We want to find the biaxial strain in the (0001) plane at which Lu2YSc3O9 (P3m1) has a band gap of 3.92 eV, give or take 0.02 eV. To find it, we run r2SCAN calculations in VASP. The available settings are limited to -3, -1.5, 0, +1.5 and +3 %.

Our first try is at 0 %, which gives 3.84 eV. Too low so far. To see which way the value moves, we make a second run at -3 %, which gives 4.03 eV. Drawing a straight line through the last two results, we expect the target near -1.3 %. We take the closest available setting, -1.5 %, and get 3.93 eV. The result falls within the tolerance, so the search is finished after three runs.